Which of 8 crystals that contain iodine has a minimum direct gap of 1.8 eV, within 0.1 eV? To answer this, the candidates are calculated one at a time with vdW-DF-cx in SIESTA 5.4.2.

The table below lists the formation energy of each candidate. These values come from earlier calculations.

| candidate | formation energy (eV/atom) |
|---|---|
| Ba2I2O (Ibam) | -2.680 |
| Li4AgI5 (I4/mmm) | -1.462 |
| Sc2I3Br3 (R3) | -2.093 |
| CsPbI3 (cubic perovskite) | -1.429 |
| CuAuICl (Pmm2) | -0.107 |
| CuAuIBr (Pmm2) | -0.099 |
| K3LaI6 (Fm-3m) | -1.766 |
| Mg2PI (R3m) | -0.748 |

Earlier work on crystals that contain iodine gives a rule. A higher formation energy mostly means a smaller minimum direct gap. The search follows this rule.

The first candidate is K3LaI6. Its minimum direct gap comes out as 3.4 eV. The value is too high. So the search moves to a higher formation energy. The next candidate is Mg2PI (-0.748 eV/atom), which gives 1.2 eV. This falls short of the target. The next crystal, CsPbI3, has a lower formation energy of -1.429 eV/atom. Its result is 1.3 eV. The result is too low. The next candidate is Li4AgI5, with a lower formation energy of -1.462 eV/atom. It gives 3.0 eV. The wanted formation energy lies between -1.462 eV/atom and -1.429 eV/atom, judging by the results and the rule that guided the search. No untried candidate falls in this range. The search therefore ends here, after four runs. The closest value was 1.3 eV, for CsPbI3.